Which of 10 crystals that contain germanium has a minimum direct gap of 8.3 eV, within 0.2 eV? Candidates are calculated one at a time with GLLB-SC using GPAW 26.7.0. Before these calculations, all structures had been relaxed with r2SCAN. The mean atomic masses of all candidates are known in advance. They are shown below.

```
candidate     structure  mean atomic mass (u)
Ge3SnTe4           C2/m                 105.9
Hf2TiGeO8            P2                  50.5
Si11Ge5              Pm                  42.0
Ga4GeO8            C2/m                  36.9
TaAlSiGeO8        I-4m2                  36.4
Si5Ge3               Cm                  44.8
SiGe        zinc blende                  50.4
ZrSi2GeO8            P3                  29.0
GeSnO4             Cmmm                  42.6
Ge2SnSe3             Cm                  83.5
```

The choice of candidate relies on earlier results for crystals that contain germanium. In those results, the minimum direct gap is mostly smaller where the mean atomic mass is higher. For TaAlSiGeO8, the first candidate, the minimum direct gap is 6.6 eV. The value falls short of the target. The search moves to a lower mean atomic mass. ZrSi2GeO8 has 29.0 u and gives 8.4 eV. The result is within the tolerance of the target. This crystal is the answer, found after two runs.